# Tuning the lattice parameter c of CaAgP (P-62m) through the share of P replaced by As

At which share of P replaced by As does the lattice parameter c of CaAgP (P-62m) come to 4.19 Å, within 0.01 Å? This is answered with calculations using PBEsol in the unnamed plane-wave code. The choice is limited to 0, 33.3, 66.7 and 100 %, because runs were possible only at these settings.

The first run, at 100 %, gives 4.25 Å. With the first run at the limit of the range and its value too high, only the settings on the far side were left to try. 33.3 % came next and gave 4.19 Å. The difference from the target is within the tolerance, and the search was complete after two runs.